So, for GaCuO2 (Pna2_1): which biaxial strain in the (100) plane brings its volume per atom to 11.568 Å³, to within 0.007 Å³? We'll work it out with PBEsol, using VASP 6.6.1. Keep in mind that the choices are -1.5, -1, -0.5 and 0 %. We can't do a run at any other setting.

The first run, at 0 %, gives 11.660 Å³. The value so far is too high, and we know that stretching a crystal usually gives it more volume. That points us to -0.5 %, which gives 11.616 Å³. From a straight line through the last two runs, the target should be around -1.05 %. We run at -1 %, the nearest available setting, and get 11.573 Å³. That's within the tolerance of the target, so we can stop here.